# Matching a wanted effective electron mass among crystals of space group Fm-3m

Among 9 crystals of space group Fm-3m, we seek one whose effective electron mass is 0.318 mₑ, within 0.008 mₑ. Calculations with revTPSS in VASP check the candidates one at a time.

Earlier calculations give the band gap of each candidate. The table lists them.

```
candidate  band gap (eV)
Mg6SiTe2C            0.8
Sr2CdWO6             2.9
Na2TaNbO6            2.0
K2NbBiO6             0.5
SrCaSn2O6            1.6
Mg2NbAlO6            1.6
Ba2ZrPbO6            2.3
Tl3SbBr6             1.0
Cs2TaNbO6            1.6
```

A rule of thumb guides the next pick. In earlier results for crystals of space group Fm-3m, those with a larger band gap mostly have a larger effective electron mass.

The first candidate is Cs2TaNbO6. Its effective electron mass comes out at 0.397 mₑ. Too high. Mg6SiTe2C has a smaller band gap, namely 0.8 eV, so it comes next. It gives 0.314 mₑ. This is the crystal the search was looking for.